This memo tracks a search through 8 crystals with the Heusler structure that contain ruthenium for a Fermi velocity of 7.438 ×10⁵ m/s, within 0.200 ×10⁵ m/s. Each candidate is run separately with PBEsol in FLEUR MaX-R8.1. Here is the known mean atomic mass for every candidate.

```
candidate  mean atomic mass (u)
LiAl2Ru                    40.5
LuRu2Sn                   124.0
MnRu2Sn                    93.9
TaRu2W                    141.7
TiNbRu2                    85.7
Ga2CoRu                    74.9
Ga2RhRu                    85.9
TiTaRu2                   107.7
```

Among crystals with the Heusler structure that contain ruthenium, those with a higher mean atomic mass mostly have a lower Fermi velocity, judging by earlier results. That shapes which candidate we try. We start with LuRu2Sn. Its Fermi velocity is 2.705 ×10⁵ m/s. We fell short, so the next pick has a lower mean atomic mass. That is LiAl2Ru, with 40.5 u, giving 7.325 ×10⁵ m/s. The search ends here after two runs: LiAl2Ru gives 7.325 ×10⁵ m/s, within tolerance of the target of 7.438 ×10⁵ m/s.